Picking a crystal from films with (001) faces that contain aluminium to match a set surface energy

I search 11 films with (001) faces that contain aluminium for a surface energy of 0.893 J/m², allowing 0.040 J/m². One candidate at a time, I compute the surface energy with PET-OMat-S in UPET.

Earlier calculations give the mean nearest-neighbour distance of each candidate, as listed below.

<table>
<tr><th>candidate</th><th>crystal structure</th><th>film</th><th>mean nearest-neighbour distance (Å)</th></tr>
<tr><td>AlGaO3(001)</td><td>C2/m</td><td>11.1 Å</td><td>1.8026</td></tr>
<tr><td>AlGaInN3(001)</td><td>P2_1</td><td>14.6 Å</td><td>1.9308</td></tr>
<tr><td>Al(001)</td><td>fcc</td><td>14.1 Å</td><td>2.8533</td></tr>
<tr><td>AlPt(001)</td><td>P2_13</td><td>7.3 Å</td><td>2.5466</td></tr>
<tr><td>Ti2AlCu(001)</td><td>P2_1/m</td><td>22.5 Å</td><td>2.6343</td></tr>
<tr><td>Al2O3(001)</td><td>C2/m</td><td>22.0 Å</td><td>1.7888</td></tr>
<tr><td>AlN(001)</td><td>rock salt</td><td>6.1 Å</td><td>2.0180</td></tr>
<tr><td>Al5Ni(001)</td><td>P2/m</td><td>6.6 Å</td><td>2.6510</td></tr>
<tr><td>AlCu3(001)</td><td>Pmmn</td><td>9.0 Å</td><td>2.5464</td></tr>
<tr><td>Al2Cu(001)</td><td>P2/m</td><td>6.6 Å</td><td>2.6655</td></tr>
<tr><td>ScAlN2(001)</td><td>I4_1/amd</td><td>8.4 Å</td><td>2.0557</td></tr>
</table>

Earlier results for films with (001) faces that contain aluminium show that those with a larger mean nearest-neighbour distance mostly have a lower surface energy. I use this to choose the next candidate.

I start with AlGaInN3(001), whose surface energy comes out as 1.823 J/m². Too high. I move to a larger mean nearest-neighbour distance and choose Al(001) (2.8533 Å), which gives 0.905 J/m². This crystal is the answer, and I need no further candidates.